# Which strain along [100] under uniaxial stress gives AlGa6InN8 (Cm) the uniaxial stress I want

Goal: a uniaxial stress of −8.166 GPa for AlGa6InN8 (Cm), within 0.800 GPa, by adjusting the strain along [100] under uniaxial stress. Calculations: PET-OMAD-S, UPET. Runs are possible at -3, -1.5, +1.5 and +3 % and at no other settings.

First run: −1.5 %, result −4.275 GPa. The result so far is too high. Since more stretching needs more tensile stress, I moved to −3 %, which gives −8.561 GPa. −3 % gives −8.561 GPa, close enough to −8.166 GPa. Done after two runs. An interpolation between the runs puts exactly −8.166 GPa at about −2.86 %.